To find the pressure at which BaO (NiAs type) has a change in volume per atom of -7.03 %, within 0.80 %, a series of PET-OMAD-S calculations was run in UPET. Only the settings 4, 8, 12 and 16 GPa were available for the runs.

A first calculation at 8 GPa returns -8.80 %.
This is too low, and a single run does not show which direction to go, so a second run is made at 16 GPa. It gives -14.67 %.
A linear estimate from the last two results places the target near 5.6 GPa, so the next run is at 4 GPa, the closest available setting. It yields -4.94 %.
Both neighbouring settings, 4 GPa and 8 GPa, miss the tolerance, although the target of -7.03 % lies between their results. The search therefore reports 8 GPa as the closest, with -8.80 %. Interpolating linearly between the two results gives an estimate of about 6.2 GPa.